Here we search 9 crystals of four elements for a density of 6.30 g/cm³, to within 0.10 g/cm³. Each candidate is calculated in turn with PBE+D3(BJ), using VASP. The table below gives the known mean atomic mass of each candidate.

| candidate | mean atomic mass (u) |
|---|---|
| Ga4TeSeS2 (P3m1) | 69 |
| Ti2W2Se7S (Pm) | 87 |
| LiNbNCl (P-6m2) | 37 |
| GaInSbAs (P3m1) | 95 |
| Al2B4SbN5 (P3m1) | 24 |
| Ti2TaSnSe8 (P2/m) | 86 |
| VMn2SbTe5 (P3m1) | 102 |
| B8AsPN6 (Pmm2) | 17 |
| HfGeSeS3 (P3m1) | 71 |

The choice is guided by a trend seen earlier for crystals of four elements: those with a higher mean atomic mass tend to have a higher density.

The search opens with HfGeSeS3, and the result is 5.58 g/cm³. Too low, so the next pick has a higher mean atomic mass. That is Ti2TaSnSe8, at 86 u, and it comes out at 6.33 g/cm³. This is the crystal we were looking for, found after two runs.